## SrCaCl4 (R-3m): solving for the share of Cl replaced by Br at a wanted density

The aim is the share of Cl replaced by Br at which SrCaCl4 (R-3m) has a density of 3.294 g/cm³ (tolerance 0.050 g/cm³). Runs were done with MACE-MPA-0 in MACE 0.3.16. The setting can only take the values 0, 25, 50, 75 and 100 %.

At 100 % the result is 3.813 g/cm³. Too high at the extreme setting means the remaining settings are all on one side. The next run uses 75 % and returns 3.570 g/cm³.

A straight line through the last two runs hits the target at about 47 %. The nearest available setting is 50 %, which gives 3.314 g/cm³. That is close enough to 3.294 g/cm³ to be within the tolerance, so no further runs are needed.